**Finding a crystal with a target band gap among crystals that contain gallium**

This search asks which of 10 crystals that contain gallium reaches a band gap of 2.72 eV, with a tolerance of 0.07 eV. The calculations use RPBE in GPAW and treat the candidates one by one. Before these calculations, the crystal structures had already been relaxed with a different method, LDA. We already know the mean atomic mass for all candidates, and it is listed below.

| candidate | mean atomic mass (u) |
|---|---|
| AlGa3P4 (Cm) | 45.0 |
| GaInSb2 (R3m) | 107.0 |
| Ga3B3Sb5As (Cm) | 77.1 |
| AlGa6InAs6P2 (Cm) | 67.0 |
| Ga2Te3 (Cc) | 104.4 |
| Ga3AlN4 (Cm) | 36.5 |
| YAlGa2N4 (Pm) | 38.9 |
| GaAuTe2 (P3m1) | 130.5 |
| Al2Ga3BSb5As (Cm) | 79.8 |
| GaInAsN (R3m) | 68.4 |

For crystals that contain gallium, earlier results suggest that a higher mean atomic mass usually goes together with a smaller band gap. This gives us a useful hint about which candidate to try next. A first calculation for GaInAsN gives 0.00 eV. To bring the value up toward the target, we pick a crystal with a lower mean atomic mass, namely Ga3AlN4 with 36.5 u. It yields 2.74 eV. So this is the crystal we were looking for, with a result close enough to 2.72 eV. The search took two runs.